Searching crystals that contain zinc for a target band gap

Here the question is which of 10 crystals that contain zinc gives a band gap of 2.3 eV. A deviation of 0.2 eV is allowed. The band gap is calculated candidate by candidate, using HSE06@PBE in GPAW. The crystal structures were relaxed beforehand with PBEsol. No calculation is needed for the mean atomic mass. It is known for every candidate, as listed.

```
candidate,mean atomic mass (u)
Zn3Cd2HgS6 (P3m1),67.83
Zn6Cd2SeS7 (P3m1),57.53
ZnCdHgSe3 (C222),102.55
CaZnSi2O6 (C2/c),25.76
Mg2Zn2OF6 (Pmmn),28.12
Nb2ZnCdO7 (C2),43.24
Zn5CdTe5S (P3m1),92.45
Mg3ZnCd4Te8 (I-4m2),100.55
NaZnHF2 (Pmmm),25.47
Zn4TeSeS2 (I-42m),66.53
```

Among crystals that contain zinc, a higher mean atomic mass mostly goes with a smaller band gap. Earlier results show this. We use it to pick the next candidate.

The search begins with Zn5CdTe5S. The band gap is 1.0 eV.

Too low. The next candidate needs a lower mean atomic mass. That is Zn3Cd2HgS6, at 67.83 u. Its result is 1.7 eV.

A linear estimate points to a mean atomic mass of roughly 46.73 u. Of the remaining crystals, Nb2ZnCdO7 is closest, with 43.24 u. The calculation gives 5.0 eV.

The last two results define a straight line. That line meets the target at a mean atomic mass near 63.36 u. So Zn4TeSeS2 is next, at 66.53 u. It yields 2.3 eV.

That is close enough to 2.3 eV. So this crystal is the answer. It took four runs.